Candidates: 13 crystals that contain zirconium. Target band gap 3.461 eV ± 0.200 eV. One calculation per candidate, r2SCAN, VASP 6.6.1. Structures relaxed beforehand with PBE. Candidates with their known mean atomic mass:

| candidate | structure | mean atomic mass (u) |
|---|---|---|
| ZrPtSi | Pnma | 104.80 |
| Ba2CaZr3O9 | Amm2 | 48.83 |
| ZrTi2Pb3O9 | P4mm | 63.50 |
| BaCaZr2O6 | P4/mmm | 45.59 |
| ZrSi | NiAs type | 59.65 |
| CaZrHfPbO6 | F-43m | 61.30 |
| ZrHfNb2MoN5 | Imm2 | 62.15 |
| Zr3O | P6_322 | 72.42 |
| ZrHfTiGeO8 | P2 | 43.18 |
| ZrTiO4 | P2_12_12 | 33.85 |
| Zr2TiSi3O12 | P2 | 28.14 |
| Zr2GeO6 | C222 | 39.01 |
| ZrHfGe2S8 | Immm | 55.95 |

Previous results for crystals that contain zirconium: higher mean atomic mass, mostly smaller band gap. Used to order the candidates.

The first candidate, Zr2TiSi3O12, gives 4.652 eV. Too high, so the search moves to a higher mean atomic mass. Zr2GeO6, with 39.01 u, gives 5.017 eV. Against the heuristic: Zr2GeO6 is further from the target. Mean atomic mass is not all that counts. Continuing. Since the value is too high, we pick a candidate with a higher mean atomic mass. That is ZrHfGe2S8, at 55.95 u, which yields 0.000 eV. Linear estimate puts the mean atomic mass at about 44.26 u, so ZrHfTiGeO8 (43.18 u) is next. It gives 3.495 eV. This is the crystal sought. Search closed.